Locating the share of Sc replaced by Ga at which Sc2O3 (R-3c) reaches the wanted lattice parameter a

Goal: find the share of Sc replaced by Ga at which the lattice parameter a of Sc2O3 (R-3c) reaches 5.3833 Å, within 0.0200 Å. We run PBE calculations in VASP 6.6.1. The setup allows runs at 0, 25, 50, 75 and 100 % and at no other settings.

We start at 100 % and get 5.0658 Å.

At the extreme setting tried first, the value is too low, so only one direction is open. The next run takes 50 % and returns 5.2293 Å.

A straight line through the last two runs reaches the target at about 3 %. The nearest available setting is 0 %, and it gives 5.3719 Å.

That lies close enough to 5.3833 Å, and the search ends after three runs.